The task is to find a crystal with a formation energy of -1.22 eV/atom, within 0.10 eV/atom. There are 9 crystals that contain hafnium to choose from. We calculate them one by one with optB88-vdW in SIESTA 5.4.2. The mean nearest-neighbour distance of every candidate is known from earlier calculations. Here they are.

```json
[
  {"candidate": "Hf3As2S3", "structure": "P-62m", "mean nearest-neighbour distance (Å)": 2.59},
  {"candidate": "ZrHfO4", "structure": "C2/m", "mean nearest-neighbour distance (Å)": 2.07},
  {"candidate": "HfTiCN", "structure": "P4/mmm", "mean nearest-neighbour distance (Å)": 2.23},
  {"candidate": "Zr2HfMoN4", "structure": "Cm", "mean nearest-neighbour distance (Å)": 2.26},
  {"candidate": "Hf2TiNbSe8", "structure": "Cmm2", "mean nearest-neighbour distance (Å)": 2.56},
  {"candidate": "Hf2TiO6", "structure": "C222", "mean nearest-neighbour distance (Å)": 1.88},
  {"candidate": "Hf3GeO8", "structure": "Cm", "mean nearest-neighbour distance (Å)": 1.96},
  {"candidate": "HfMnB", "structure": "P-62m", "mean nearest-neighbour distance (Å)": 2.36},
  {"candidate": "Zr2HfMoC2N2", "structure": "Pm", "mean nearest-neighbour distance (Å)": 2.27}
]
```

The mean nearest-neighbour distance helps us here. In earlier results for crystals that contain hafnium, crystals with a larger mean nearest-neighbour distance mostly also had a higher formation energy.

The search begins with ZrHfO4, which gives -3.81 eV/atom. The value is below the target. Next comes Hf3As2S3, whose mean nearest-neighbour distance is larger at 2.59 Å. The result is -1.27 eV/atom. The result is close enough to -1.22 eV/atom, and the search stops here.